### Searching crystals of two elements for a target minimum direct gap

The question here is which of 8 crystals of two elements has a minimum direct gap of 8.4 eV, within 0.1 eV. We calculate the minimum direct gap for one candidate at a time, using r2SCAN+D3(BJ) in GPAW 26.7.0. All structures used here were first relaxed with PBEsol. For every candidate we already know the mean atomic mass, as listed below.

```
candidate    structure  mean atomic mass (u)
Li3Sb            Fm-3m                 35.65
CaF2          fluorite                 26.02
GeO2            P3_221                 34.88
InAs          wurtzite                 94.87
BaS2            I4/mmm                 67.15
In2Te5            I4/m                123.95
MgTe            P6_3mc                 75.95
AlP        zinc blende                 28.98
```

In crystals of two elements, as earlier results show, the minimum direct gap mostly decreases as the mean atomic mass becomes higher. This served as our guide in the search.

We start with InAs, which gives 0.2 eV. Too low, so we move to a lower mean atomic mass. The candidate CaF2 has 26.02 u and gives 8.4 eV. This is the crystal we were looking for, so the search ends here.